The maximum zone-centre phonon frequency without LO shift of crystals that contain hafnium: looking for a match

Which of 13 crystals that contain hafnium has a maximum zone-centre phonon frequency without LO shift of 641 cm⁻¹, within 10 cm⁻¹? The maximum zone-centre phonon frequency without LO shift is calculated with PET-OMat-S in UPET, one candidate at a time.

The table below lists the candidates together with their mean nearest-neighbour distance, as obtained in earlier calculations.

```
candidate           mean nearest-neighbour distance (Å)
HfVO4 (R-3m)                                       2.11
Zr5HfN6 (P2/m)                                     2.27
Hf3Fe6Sn2C (P-3m1)                                 2.39
HfNb4C5 (R-3m)                                     2.26
HfTiVN3 (P3m1)                                     2.14
HfTiSi4 (P2/c)                                     2.57
ZrHfNb2O8 (Pmm2)                                   2.08
HfPt6Si6 (P6/mmm)                                  2.52
HfNiN2 (I4_1/amd)                                  2.17
Ba2HfVO6 (P4/mmm)                                  2.19
Hf6TaB7 (C2/m)                                     2.37
Zr3HfCN3 (R3m)                                     2.28
ZrHf3N4 (I4/mmm)                                   2.26
```

For crystals that contain hafnium, earlier work suggests a general tendency: where the mean nearest-neighbour distance is larger, the maximum zone-centre phonon frequency without LO shift is mostly lower. The search makes use of this.

The first candidate is HfPt6Si6, whose maximum zone-centre phonon frequency without LO shift comes out as 458 cm⁻¹. Since the value is too low, the next candidate should have a smaller mean nearest-neighbour distance. HfNb4C5, with 2.26 Å, gives 636 cm⁻¹. The result identifies this crystal as the one sought, which concludes the search.